A search among crystals with the half-Heusler structure for a crystal with a given minimum optical phonon frequency

Which of 14 crystals with the half-Heusler structure has a minimum optical phonon frequency of 244.9 cm⁻¹, within 7.0 cm⁻¹? We calculate the minimum optical phonon frequency one candidate at a time with PET-OMat-S in UPET 0.3.1.

The table below gives the bulk modulus of each candidate, taken from earlier calculations.

```
candidate,bulk modulus (GPa)
AlGaCu,84.87
TiPdGe,134.96
LuPtBi,94.91
RuWSi,237.04
NbFeP,193.79
RuMoSi,216.42
VNiSi,157.98
PdPtSi,172.58
HfVSi,79.74
LaNiBi,66.43
NbFeBi,163.60
YPtBi,79.34
YPtSn,83.78
ScNiSb,104.12
```

Previous results for crystals with the half-Heusler structure suggest that their minimum optical phonon frequency mostly rises with the bulk modulus, being higher where the bulk modulus is higher. This relation guided which candidates were tried.

1. We begin with ScNiSb, which gives 195.8 cm⁻¹.
2. Since the result lies below the target, we turn to a crystal with a higher bulk modulus, namely VNiSi (157.98 GPa), which yields 281.1 cm⁻¹.
3. The straight line through the last two points reaches the target at a bulk modulus near 135.12 GPa, and TiPdGe, whose bulk modulus of 134.96 GPa is closest among those left, yields 202.6 cm⁻¹.

Taken together, the results so far and the rule that guided the search place the wanted crystal at a bulk modulus between 134.96 GPa and 157.98 GPa, yet none of the candidates still untried falls in that interval. The closest result came from VNiSi, at 281.1 cm⁻¹, and the search ends here after three runs.